Which biaxial strain in the (010) plane brings the density of TiWAs2 (Imm2) to a set value?

For TiWAs2 (Imm2), find the biaxial strain in the (010) plane that gives a density of 9.443 g/cm³, to within 0.010 g/cm³. You compute each setting with optB88-vdW in CP2K. You can run the calculation only at -1, -0.5, 0, +0.5 and +1 %.

At 0 %, the first calculation yields 9.390 g/cm³. So far the result is too low. We know that stretching a crystal usually lowers its density. This tells us which side to search, and the next run uses -0.5 %, which gives 9.438 g/cm³. With this result the search is complete.